Crystals that contain oxygen: locating a target volume per atom

Exercise: which of 13 crystals that contain oxygen has a volume per atom of 14.8 Å³, within 0.2 Å³? The volume per atom is calculated one candidate at a time with r2SCAN in VASP.

The mean atomic mass is already known for each candidate:

```
candidate           mean atomic mass (u)
NbOsO4 (Cmmm)                       57.9
Li4TeSeO8 (Amm2)                    25.9
RbTlO2 (R-3m)                       80.5
MgV2O6 (Fm-3m)                      24.7
ZrPb2O6 (P-3m1)                     66.8
MgCdCu2O4 (P4mm)                    41.0
CaTiAl2O6 (R32)                     23.8
LaLuO3 (Pnma)                       72.4
SrSnO3 (Cmcm)                       50.9
WSO2 (P4/mmm)                       62.0
SrZr2PbO6 (P4/mmm)                  57.3
KNa2TaNb2O9 (Pm)                    39.7
K2O (rutile)                        31.4
```

The choice is guided by a trend seen in earlier results for crystals that contain oxygen: a higher mean atomic mass mostly comes with a larger volume per atom.

For SrSnO3, the first candidate, the calculation gives 13.3 Å³. The result falls short of the target. We therefore choose SrZr2PbO6, whose mean atomic mass is higher (57.3 u), and obtain 14.4 Å³. Linear estimate from the last two points: a mean atomic mass of about 59.6 u. The closest remaining candidate is NbOsO4, at 57.9 u, which gives 11.4 Å³. This departs from the rule of thumb, since the result for NbOsO4 moved away from the target. The mean atomic mass is not all that counts. The search continues. Since the value lies below the target, the search picks LaLuO3, whose mean atomic mass of 72.4 u is higher. It gives 14.7 Å³. The result meets the target of 14.8 Å³, so this is the crystal that was looked for.